How we set the volume per atom of CoNiIr2Si4 (Pm) by changing the biaxial strain in the (001) plane

We wanted to find the biaxial strain in the (001) plane at which CoNiIr2Si4 (Pm) had a volume per atom of 13.020 Å³, give or take 0.009 Å³. For that we ran SevenNet-0 in SevenNet 0.13.0. Only the settings -1.5, -1, -0.5 and 0 % are admissible for the calculations.

We started at 0 % and got 13.149 Å³. At this point the value was too high. We knew that stretching a crystal usually gives it more volume, so we moved to −0.5 %, which gave 13.088 Å³. The linear estimate from the last two runs put the target at about −1.06 %, so we went to −1 %, the nearest available setting. That gave 13.026 Å³. The run at −1 % gave 13.026 Å³, which met the target of 13.020 Å³. In all we had made three runs.

For reference, this is every run we made, listed in the order we made them.

```
strain (%)  volume per atom (Å³)
0                         13.149
−0.5                      13.088
−1                        13.026
```